The aim is to find, among 13 crystals of space group R3m, a crystal whose effective electron mass is 0.36 mₑ within 0.02 mₑ. Each candidate is calculated in turn with GLLB-SC in GPAW. The crystal structures were relaxed beforehand with r2SCAN.

Earlier calculations supply the minimum direct gap for all candidates, which are listed here.

```
candidate    minimum direct gap (eV)
ZrHfPb2O6                       5.30
ZrSi3GeSnN8                     2.17
Tl3BiSe3                        1.98
NaCNO                           8.39
ZnHgS2                          1.23
GaAlSb2                         0.65
ZnPbS2                          2.62
BaPH                            2.46
SrAsH                           2.77
Tl3AsSe3                        1.70
LiCNO                           8.24
CdHgS2                          0.91
B2SbAs                          1.62
```

Within crystals of space group R3m, minimum direct gap and effective electron mass mostly rise together in earlier results, with a larger minimum direct gap giving a larger effective electron mass. This guides which candidate comes next.

1. First up is NaCNO, with a result of 0.67 mₑ.
2. That is too high, so a crystal with a smaller minimum direct gap comes next: ZrHfPb2O6, with 5.30 eV. It gives 0.40 mₑ.
3. The result is too high. Next is SrAsH, whose minimum direct gap is smaller at 2.77 eV, and it gives 0.41 mₑ.
4. Contrary to the rule of thumb, SrAsH lands further from the target. Minimum direct gap alone does not decide the outcome, and the search continues. Since the value is too high, ZrSi3GeSnN8 follows, with its smaller minimum direct gap of 2.17 eV. The result is 0.22 mₑ.
5. By a straight line through the last two results, the target lies at a minimum direct gap of roughly 2.61 eV. Next is ZnPbS2 (2.62 eV), with a result of 0.35 mₑ.

This crystal is the one that was looked for, so the search ends here.